# Setting the maximum zone-centre phonon frequency without LO shift of Hg2SeS (P3m1) by variation of biaxial strain in the (0001) plane

The biaxial strain in the (0001) plane giving a maximum zone-centre phonon frequency without LO shift of 281.81 cm⁻¹ ± 1.00 cm⁻¹ for Hg2SeS (P3m1) is sought. Runs are made with LDA in SIESTA. No settings other than -2.4, -1.2, 0, +1.2 and +2.4 % can be run.

The search begins at 0 %, which gives 267.85 cm⁻¹. Below target. To learn the direction, +2.4 % is tried next: 256.07 cm⁻¹. The last two runs, joined by a straight line, put the target near −2.8 %. At −2.4 %, the nearest available setting, 281.23 cm⁻¹ is obtained. The result lies within the tolerance of the target, so the search was ended after three runs.

The runs described above are tabulated below in order of execution.

| strain (%) | max. phonon at Γ, no LO shift (cm⁻¹) |
|---|---|
| 0 | 267.85 |
| 2.4 | 256.07 |
| −2.4 | 281.23 |